Among 10 crystals of space group P3m1, one with a density of states near the Fermi level of 0.27 states/eV per atom, within 0.01 states/eV per atom, was sought. The density of states near the Fermi level was calculated for one candidate at a time with VASP 6.6.1 at the PBEsol level.

The candidates are listed below together with their volume per atom, taken from earlier calculations.

```
candidate   volume per atom (Å³)
Hf2WCN2                   11.203
InCu                      17.942
GePb5                     37.871
TaNbWC3                   10.729
AlB3P4                    13.429
TiNbC                     13.202
ZrWN                      13.734
CrW3CN3                    9.647
TiNb3Al2C2                14.127
TlAgSe2                   28.495
```

For crystals of space group P3m1, it was found earlier that the density of states near the Fermi level is mostly lower where the volume per atom is larger. This trend is used in selecting candidates.

The search was started with TaNbWC3. Its density of states near the Fermi level was found to be 0.39 states/eV per atom. The value exceeds the target. Accordingly, TiNb3Al2C2, whose volume per atom is larger at 14.127 Å³, was calculated next and yielded 0.38 states/eV per atom. A result above the target was obtained, so InCu was selected, having a larger volume per atom of 17.942 Å³. The calculation gave 0.37 states/eV per atom. Since the last result was too high, a candidate with a larger volume per atom was taken. For TlAgSe2 (28.495 Å³), 0.27 states/eV per atom was obtained. This crystal is therefore the one that was sought, and the search is ended.